### Which pressure brings TiSnS4 (I-4m2) to the wanted lattice parameter c

I searched for the pressure at which the lattice parameter c of TiSnS4 (I-4m2) is 11.894 Å, give or take 0.040 Å, using PBE in VASP. For the setting itself, the options are limited to 0, 1.5, 3 and 4.5 GPa.

Starting at 0 GPa, the calculation gave 12.099 Å.

With the current value too high, and given that pressure usually shortens the lattice parameters, the sensible next step was 3 GPa. It produced 11.645 Å.

The last two runs, joined by a straight line, point to roughly 1.4 GPa. I used 1.5 GPa, the closest available, and it gave 11.901 Å.

Since that falls inside the tolerance, no further runs were needed. In total it took three runs.